The question addressed here is which of 14 crystals of space group P-3m1 has a Young's modulus of 176.06 GPa, within 10.00 GPa. The Young's modulus is calculated with PET-OMat-S in UPET, one candidate at a time.

Earlier calculations provide the volume per atom for each candidate, as given in the following table.

```
candidate	volume per atom (Å³)
BaSrPt2AsP	24.50
CoNi7Si4	10.89
Fe2Co3Ge	11.67
Al3Fe2Ni	11.77
Ga2FeF9	14.30
Hf2CrN3	10.62
TiAl2Pt3	15.26
Hf2TaC3	12.04
AlIn2As3	22.03
Hg2SnTe2Se	28.70
Sc3CoCu2	16.48
CoCu2	11.46
NiAgSn2	20.45
LaScAl2O6	12.11
```

Among crystals of space group P-3m1, a larger volume per atom has mostly gone with a lower Young's modulus in earlier results, and the search makes use of this.

1. The search begins with Al3Fe2Ni, which gives 274.26 GPa.
2. This is too high, so a crystal with a larger volume per atom is taken next: Sc3CoCu2, whose volume per atom is 16.48 Å³. It gives 107.14 GPa.
3. A straight line through the last two results puts the target at a volume per atom of about 14.54 Å³. Of the remaining candidates, Ga2FeF9 comes nearest (14.30 Å³), and it gives 132.62 GPa.
4. With the value too low, LaScAl2O6 is chosen next for its smaller volume per atom of 12.11 Å³. Its result is 177.81 GPa.

The search is complete, since this crystal meets the target, 176.06 GPa.